Target: a volume per atom of 14.825 Å³ ± 0.010 Å³ for Ti2WSi2Ge4 (C2). Parameter varied: strain along [010] under uniaxial stress. Method: PBEsol, VASP. Only the settings 0, +0.8, +1.6 and +2.4 % are available for the calculations.

At 0 % the first result is 14.664 Å³. The current result is too low. It is known that stretching a crystal usually gives it more volume, so the search moves to +0.8 %, where the value is 14.745 Å³. Drawing a straight line through the two latest results puts the target near +1.59 %, so the next run is at +1.6 %. It gives 14.825 Å³. This meets the target of 14.825 Å³ within the tolerance, and the search stops here.